One candidate at a time, the elastic constant C33 of 14 crystals of space group R3m that contain nitrogen is calculated with PET-MAD-S 1.6 in UPET until one comes to 107.1 GPa, within 20.0 GPa.

Earlier calculations give the formation energy of each candidate:

| candidate | formation energy (eV/atom) |
|---|---|
| CaScGaN2 | -1.1715 |
| VWCN | -0.4272 |
| Al3In2P4N | -0.4698 |
| InTlPN | 0.2835 |
| AlB4N5 | -1.1658 |
| ZnSnN2 | -0.0179 |
| Ti4WC2N3 | -1.3133 |
| ZrHf4CN4 | -1.7976 |
| In5Sb3PN | -0.0060 |
| Y2Sc4InN7 | -1.7963 |
| NaAsBrN | -0.2221 |
| AlBSbN | 0.0626 |
| Sc2AlInN4 | -1.3978 |
| SiGe4SnN8 | -0.1311 |

In earlier results for crystals of space group R3m that contain nitrogen, the elastic constant C33 is mostly lower when the formation energy is higher. This is used to choose the next candidate. Starting with ZrHf4CN4 gives an elastic constant C33 of 360.9 GPa. The value is above the target, so CaScGaN2 comes next. Its formation energy, -1.1715 eV/atom, is higher, and its result is 224.0 GPa. Joining the last two results by a straight line, the target corresponds to a formation energy near -0.6369 eV/atom. Next is Al3In2P4N, at -0.4698 eV/atom, giving 184.7 GPa. The result exceeds the target. Next is a crystal with a higher formation energy, NaAsBrN (-0.2221 eV/atom), which gives 101.9 GPa. It matches the target of 107.1 GPa. Search complete after four runs.